This section identifies a crystal among 12 films with (001) faces whose surface energy equals 0.556 J/m² within 0.080 J/m². Each candidate is calculated in turn with PET-OMat-S in UPET.

Earlier calculations provide the mean nearest-neighbour distance of each candidate, listed in the following table.

```json
[
  {"candidate": "CoWP(001)", "crystal structure": "Pnma", "film": "10.1 Å", "mean nearest-neighbour distance (Å)": 2.26},
  {"candidate": "Pb3TeSe2(001)", "crystal structure": "Immm", "film": "6.6 Å", "mean nearest-neighbour distance (Å)": 3.11},
  {"candidate": "Ni2RuSi6(001)", "crystal structure": "Immm", "film": "5.8 Å", "mean nearest-neighbour distance (Å)": 2.34},
  {"candidate": "SiO2(001)", "crystal structure": "rutile", "film": "16.2 Å", "mean nearest-neighbour distance (Å)": 1.74},
  {"candidate": "VCr2Te4(001)", "crystal structure": "C2/m", "film": "6.1 Å", "mean nearest-neighbour distance (Å)": 2.59},
  {"candidate": "Al5Co(001)", "crystal structure": "P2/m", "film": "19.4 Å", "mean nearest-neighbour distance (Å)": 2.60},
  {"candidate": "CrSi(001)", "crystal structure": "P2_13", "film": "11.4 Å", "mean nearest-neighbour distance (Å)": 2.34},
  {"candidate": "Ti2N(001)", "crystal structure": "I4_1/amd", "film": "11.0 Å", "mean nearest-neighbour distance (Å)": 2.06},
  {"candidate": "Al(001)", "crystal structure": "fcc", "film": "16.1 Å", "mean nearest-neighbour distance (Å)": 2.85},
  {"candidate": "GeTe(001)", "crystal structure": "P4/nmm", "film": "13.3 Å", "mean nearest-neighbour distance (Å)": 2.81},
  {"candidate": "MnFe2Co2(001)", "crystal structure": "C2/m", "film": "4.5 Å", "mean nearest-neighbour distance (Å)": 2.38},
  {"candidate": "AlCo2Cu2(001)", "crystal structure": "I4/mmm", "film": "14.6 Å", "mean nearest-neighbour distance (Å)": 2.46}
]
```

The choice of candidates follows a trend seen in earlier results for films with (001) faces. In these, a larger mean nearest-neighbour distance usually comes with a lower surface energy.

The first candidate is CrSi(001), whose surface energy comes out at 2.161 J/m².

To bring the value down, we move to Pb3TeSe2(001), which has a larger mean nearest-neighbour distance (3.11 Å). Its result is 0.535 J/m².

This makes it the crystal sought, and the search stops here.